This report tracks a search: we vary the strain along [0001] under uniaxial stress for MgO (P6_3/mmc) until its band gap reaches 3.14 eV within 0.01 eV, calculating with WC in Elk 10.4.9. A relaxation with PBE provides the crystal structures for these calculations. At present the workflow accepts just the settings 0, +0.75, +1.5 and +2.25 %.

Our first run uses +1.5 % and returns 3.11 eV.

Since the value is too low and one point gives no direction, we make a second run at +0.75 %. It yields 3.14 eV. That meets the tolerance, and the search for 3.14 eV ends here.